Screening crystals that contain indium for a specified density of states near the Fermi level

Exercise: which of 9 crystals that contain indium has a density of states near the Fermi level of 0.11 states/eV per atom, within 0.02 states/eV per atom? The density of states near the Fermi level is calculated with r2SCAN in VASP 6.6.1, one candidate at a time. All crystal structures had first been relaxed with PBE+D3(BJ). The table below lists the mean atomic mass of each candidate, known in advance.

```
candidate         mean atomic mass (u)
In2AuBi2 (I4mm)                 168.91
InTe (NiAs type)                121.21
In4P3Cl3 (P-1)                   65.86
GaIn2Te4 (P3m1)                 115.68
InAuO2 (P4mm)                    85.95
InB3N4 (Pmm2)                    25.41
InSe (rock salt)                 96.90
GaInO2 (R3m)                     54.14
InGeSbSe4 (R3m)                  89.30
```

Earlier results for crystals that contain indium show that a higher mean atomic mass mostly goes with a higher density of states near the Fermi level. This guides the choice.

1. Candidate 1 is InSe, which gives 0.48 states/eV per atom.
2. Too high, so the next pick has a lower mean atomic mass: InB3N4, 25.41 u, giving 0.11 states/eV per atom.

This crystal meets the tolerance and ends the search.